### Searching crystals of space group I4mm that contain oxygen for a given volume per atom

Using WC in SIESTA, we calculate the volume per atom of 10 crystals of space group I4mm that contain oxygen one after the other until one reaches 19.00 Å³ within 0.20 Å³.

The table below gives the known mean atomic mass of each candidate.

| candidate | mean atomic mass (u) |
|---|---|
| TaSbO5 | 54.67 |
| VWO5 | 44.97 |
| SrLaGaO4 | 51.46 |
| TaVO5 | 44.56 |
| ZrWO5 | 50.72 |
| HfWO5 | 63.19 |
| Li6PbO5 | 27.40 |
| ZrTiGe2O6 | 38.03 |
| Na6PbO5 | 35.43 |
| WMoO5 | 51.40 |

Among crystals of space group I4mm that contain oxygen, a higher mean atomic mass mostly goes with a larger volume per atom, as earlier results show. The search uses this relation to choose its candidates.

1. For Na6PbO5, our first candidate, the calculation yields 14.07 Å³.
2. The value lies below the target. We therefore choose SrLaGaO4, with a higher mean atomic mass of 51.46 u, and obtain 13.31 Å³.
3. Contrary to the rule of thumb, SrLaGaO4 takes us further from the target. The mean atomic mass alone does not decide the outcome, and the search goes on. Since the result falls short of the target, the next candidate has a higher mean atomic mass. We take HfWO5 (63.19 u) and find 19.12 Å³.

Here the result agrees with the target of 19.00 Å³, which identifies this crystal as the one sought.